The task is to find which of 11 lead-doped crystals has a change in volume per atom of 3.339 %, within 0.100 %. Single-candidate runs with MACE-MPA-0+D3(BJ) in MACE are used.

Earlier calculations give the following values of the distance to the site's neighbours for the candidates.

<table>
<tr><th>candidate</th><th>crystal structure</th><th>defect</th><th>mean distance to neighbours (Å)</th></tr>
<tr><td>GaInN2</td><td>R-3m</td><td>Pb-doped, cell of 28 atoms</td><td>2.442</td></tr>
<tr><td>GaInO3</td><td>R32</td><td>Pb-doped, cell of 40 atoms</td><td>2.230</td></tr>
<tr><td>AlGaO3</td><td>R32</td><td>Pb-doped, cell of 40 atoms</td><td>2.184</td></tr>
<tr><td>Al4Se3S</td><td>P3m1</td><td>Pb-doped, +3% biaxial strain in the (0001) plane, cell of 32 atoms</td><td>2.731</td></tr>
<tr><td>GaAlSb2</td><td>P-4m2</td><td>Pb-doped, cell of 32 atoms</td><td>2.888</td></tr>
<tr><td>GaInSeS</td><td>R3m</td><td>Pb-doped, cell of 28 atoms</td><td>2.653</td></tr>
<tr><td>Bi5SbSe6</td><td>P3m1</td><td>Pb-doped, cell of 36 atoms</td><td>3.074</td></tr>
<tr><td>AlInAsP</td><td>R3m</td><td>Pb-doped, cell of 28 atoms</td><td>2.711</td></tr>
<tr><td>Li4AgF5</td><td>R-3m</td><td>Pb-doped, cell of 40 atoms</td><td>2.554</td></tr>
<tr><td>SbAs3Te6</td><td>P2_1/m</td><td>Pb-doped, cell of 40 atoms</td><td>3.147</td></tr>
<tr><td>Al4AsP3</td><td>Amm2</td><td>Pb-doped, cell of 32 atoms</td><td>2.634</td></tr>
</table>

Among lead-doped crystals, a larger distance to the site's neighbours mostly goes with a smaller change in volume per atom, according to earlier results. The choice of the next candidate follows this trend.

1. Run 1: Pb-doped GaInN2, change in volume per atom 2.347 %.
2. Too low. Moving to a smaller distance to the site's neighbours, Pb-doped AlGaO3 (2.184 Å) is calculated next and gives 3.361 %.

This is within the tolerance of the target, so this crystal is the one sought.